Here the task is to pick, out of 12 crystals of space group Cc, one whose volume per atom is 21.5 Å³, within 0.4 Å³. Each candidate is run separately with PET-OMAD-S in UPET 0.3.1. Already known for every crystal is the mean atomic mass, given in the table below.

| candidate | mean atomic mass (u) |
|---|---|
| Ga2S3 | 47.13 |
| MgZnSeS | 50.18 |
| YAlGaN3 | 37.94 |
| Sr2Hf2Pb2As | 145.93 |
| Pb4TeS3 | 131.57 |
| Si2Ge3Sn | 65.46 |
| GeSeS | 61.22 |
| Zn3CdHgTe5 | 114.71 |
| Pd4Ge2SnPb | 112.11 |
| TiAl2WSn2 | 87.18 |
| In2CdSnAs3P | 89.56 |
| ZnWSe4 | 94.18 |

To pick the next candidate, it helps that earlier results for crystals of space group Cc show the volume per atom mostly rising with the mean atomic mass: a higher mean atomic mass tends to mean a larger volume per atom.

Starting with MgZnSeS, the result is 22.5 Å³. Too high. Moving to a lower mean atomic mass, the next candidate is Ga2S3 at 47.13 u, giving 21.3 Å³. It falls within the tolerance, so the crystal has been found.